## Selecting from crystals that contain tungsten by density

We have 9 crystals that contain tungsten and want one with a density of 10.963 g/cm³, give or take 0.300 g/cm³. The density is obtained from PBE calculations in Quantum ESPRESSO, for one candidate after another. As a guide, the following table lists the mean atomic mass of each candidate, which is known beforehand.

| candidate | structure | mean atomic mass (u) |
|---|---|---|
| Ta3WN4 | P2/m | 98 |
| TaW3 | P2/m | 183 |
| NbW | Cmmm | 138 |
| HfWMoC2 | R3m | 96 |
| ReWO6 | P4/mmm | 58 |
| NbWO4 | Cmmm | 57 |
| IrWO5 | Amm2 | 65 |
| CoWSi | Amm2 | 90 |
| Nb3W | P4/mmm | 116 |

For crystals that contain tungsten, previous results suggest that the density is mostly higher where the mean atomic mass is higher. The choice is guided by this.

We calculate NbW first and obtain 13.558 g/cm³.

Too high. The next candidate, Nb3W, has a lower mean atomic mass (116 u) and gives 10.993 g/cm³.

That matches 10.963 g/cm³ within the tolerance, so this crystal is the one sought, found after two runs.